Search for a target degree of spin polarisation near the Fermi level among crystals of space group Pmn2_1

Which of 9 crystals of space group Pmn2_1 has a degree of spin polarisation near the Fermi level of 13.5 %, within 2.0 %? To answer this, the degree of spin polarisation near the Fermi level is computed for each candidate in turn, with PBEsol in the unnamed plane-wave code.

For each candidate, the mean atomic mass is known in advance. The values are:

```json
[
  {"candidate": "NbMnGa2", "mean atomic mass (u)": 72},
  {"candidate": "MnFeB2", "mean atomic mass (u)": 33},
  {"candidate": "FeRuTeC", "mean atomic mass (u)": 74},
  {"candidate": "MnCoTeC", "mean atomic mass (u)": 63},
  {"candidate": "FeCoB2", "mean atomic mass (u)": 34},
  {"candidate": "ScVSn2", "mean atomic mass (u)": 83},
  {"candidate": "MnFeP2", "mean atomic mass (u)": 43},
  {"candidate": "FeRuCS", "mean atomic mass (u)": 50},
  {"candidate": "MnCoSeC", "mean atomic mass (u)": 51}
]
```

Earlier results for crystals of space group Pmn2_1 show that a higher mean atomic mass mostly goes with a lower degree of spin polarisation near the Fermi level. This tendency guided the choice of candidates.

Starting with FeCoB2, the calculated value is 68.2 %. The result lies above the target, so FeRuTeC, whose mean atomic mass is higher at 74 u, is calculated next. It yields 36.1 %. Since the result is too high, ScVSn2 is chosen next for its higher mean atomic mass of 83 u. Its calculated value is 13.4 %. Its value lies within the tolerance, and it is thus the crystal sought.